This section concerns the pressure needed for the volume per atom of CuBiTe2 (R-3m) to reach 23.7 Å³, within a tolerance of 0.1 Å³. I ran PBEsol calculations in VASP at successive settings. Calculations can be carried out only at the following settings: 0, 1.5, 3 and 6 GPa.

The first run, at 0 GPa, gave 25.7 Å³. It is known that pressure lowers the volume per atom. As my value so far was too high, I moved to 1.5 GPa, where the calculation gave 25.1 Å³. From a linear estimate through the last two points, the target should lie at roughly 5.0 GPa. I chose 6 GPa as the nearest available setting, which gave 23.7 Å³. The result agrees with the target within the tolerance, and the search was complete after three runs.